The biaxial strain in the (001) plane is varied for YSe (rock salt). The aim is an in-plane stress of -2.71 GPa, with a tolerance of 0.50 GPa. Quantum ESPRESSO computes each run with PBEsol. The available settings are -2, -1, +1 and +2 %. No others can be used.

At +2 %, the first run yields 4.23 GPa. The value so far is too high. We know that more stretching needs more tensile stress. The next setting is therefore +1 %. It gives 2.27 GPa. A linear estimate puts the target at about -1.5 %. The closest setting we can use is -2 %. This yields -5.56 GPa. The linear estimate from the last two runs is about -0.9 %. We run the nearest setting, -1 %. The result is -2.60 GPa. The target of -2.71 GPa is met within the tolerance. The search stops here.